For Al2Ga2AsP3 (Amm2), the share of Ga replaced by In required to bring the volume per atom to 22.051 Å³, within 0.060 Å³, was established by a series of GFN1-xTB calculations with tblite. The search is limited to the values 0, 25, 50 and 75 %, at which calculations can be performed.

The search was started at 75 %, where 23.173 Å³ was found. The first run sat at the edge of the available settings and exceeded the target. The search therefore moved inward to 25 %, where the result was 22.356 Å³. A straight line through the last two runs reaches the target at about 6 %. The nearest available setting, 0 %, gave 22.030 Å³. The target of 22.051 Å³ is thus met within the tolerance, and the search was concluded after three runs.